**The shear modulus of crystals that contain nitrogen: a search for a given value**

Calculations with GFN1-xTB in tblite 0.8.0 are performed on one candidate at a time to find which of 10 crystals that contain nitrogen has a shear modulus of 69.3 GPa, within 5.0 GPa. The volume per atom of each candidate, known from earlier calculations, is listed in the following table.

| candidate | structure | volume per atom (Å³) |
|---|---|---|
| B4P3N | Pmm2 | 10.322 |
| AlB3P2N2 | Cm | 10.490 |
| Ti3CN2 | P-3m1 | 9.428 |
| Al3Ga3P5N | Pmm2 | 20.329 |
| Ti5C2N3 | C2/m | 9.470 |
| GaB3P2N2 | Cm | 10.724 |
| ZrSi5N8 | Pm | 12.013 |
| GaB4N5 | R3m | 6.978 |
| Al3Ga3As5N | Pmm2 | 20.702 |
| ScGa4InN6 | Cm | 12.603 |

Among crystals that contain nitrogen, a larger volume per atom has been found in earlier results to go mostly with a lower shear modulus, and the selection was guided accordingly.

1. For AlB3P2N2, the first crystal calculated, the shear modulus comes out as 94.2 GPa.
2. This result is too high, so a crystal with a larger volume per atom is taken next: ZrSi5N8, with a volume per atom of 12.013 Å³. It gives 52.4 GPa.
3. A straight-line estimate through the latest two results gives a volume per atom of about 11.397 Å³. Of the candidates not yet calculated, GaB3P2N2 lies nearest, at 10.724 Å³, and yields 79.8 GPa.

No further crystal was identified. From the results obtained so far and the rule used to guide the search, the desired crystal is expected to have a volume per atom between 10.724 Å³ and 12.013 Å³, yet none of the remaining candidates falls in this interval. The closest value was found for GaB3P2N2, at 79.8 GPa.